Screening crystals that contain lead for a chosen Debye temperature

We seek a crystal among 11 crystals that contain lead with a Debye temperature of 221 K, within 8 K. The Debye temperature is computed for one candidate at a time. The calculations use r2SCAN in VASP. Earlier calculations give the mean nearest-neighbour distance of each candidate. The table lists these values.

| candidate | structure | mean nearest-neighbour distance (Å) |
|---|---|---|
| SrPb3S4 | Pm-3m | 2.995 |
| RhPb | P6/mmm | 2.790 |
| SiPb3 | P-4m2 | 2.809 |
| Pb4Te3S | Pm-3m | 3.204 |
| SnPb2Se3 | P-3m1 | 3.053 |
| Ca6SnPbO2 | Fm-3m | 2.621 |
| SrNb2PbO6 | Fm-3m | 2.192 |
| Pb4Te3Se | Pm-3m | 3.228 |
| BaPbO3 | Imma | 2.278 |
| Sn3PbSe2S2 | P4/mmm | 2.978 |
| PbO | rock salt | 2.610 |

Among crystals that contain lead, a larger mean nearest-neighbour distance mostly goes with a lower Debye temperature. Earlier results show this. We use it to pick the next candidate.

We start with SrPb3S4. The result is 244 K.

This is too high. So a crystal with a larger mean nearest-neighbour distance comes next. That is SnPb2Se3, with a mean nearest-neighbour distance of 3.053 Å. It gives 219 K.

This crystal is the one we were looking for. The search ends.